### Screening of crystals of space group R3m for band gap

Which of 11 crystals of space group R3m has a band gap of 2.9 eV, to within 0.1 eV? To answer this, the band gap is calculated for individual candidates in turn, using rSCAN in VASP. The geometries were taken from an earlier relaxation with PBEsol. Known values of the mean atomic mass for the candidates are as follows.

| candidate | mean atomic mass (u) |
|---|---|
| Al4GaAs4P | 51 |
| Mg2Zn2CdSe5 | 69 |
| AlGa4As3P2 | 59 |
| Li2Ta3MnO8 | 53 |
| Zn3Cd2Te5 | 106 |
| In3Au2Sn | 143 |
| Cs2SiI3Cl3 | 87 |
| Al2SbP | 52 |
| In3Au2Bi | 158 |
| Al3Ga4N7 | 33 |
| GaInN2 | 53 |

The selection relies on a trend seen in earlier results for crystals of space group R3m: those with a higher mean atomic mass mostly have a smaller band gap.

Starting with GaInN2, the calculation yields a band gap of 0.6 eV. To raise the result, the next crystal has a lower mean atomic mass: Al3Ga4N7, at 33 u. Its calculation gives 2.9 eV. The search is therefore complete, with this crystal as the result after two runs.